### Choice of strain along [001] under uniaxial stress for a set volume per atom of BaLaGaO4 (I4mm)

Which strain along [001] under uniaxial stress gives BaLaGaO4 (I4mm) a volume per atom of 14.13 Å³? The tolerance is 0.02 Å³. Runs with MACE-MPA-0+D3(BJ) in MACE 0.3.16 settle this. Only the settings -3, -1.5, 0, +1.5 and +3 % are available for runs.

A first calculation at +1.5 % yields 14.32 Å³. The result up to now is too high. The relevant fact is that stretching a crystal usually gives it more volume. This points toward −1.5 %. At −1.5 % the value is 14.17 Å³. A straight line through the two latest points reaches the target at roughly −2.3 %. The setting −3 % comes closest. The run there gives 14.12 Å³. This is close enough to the target. No further runs are needed.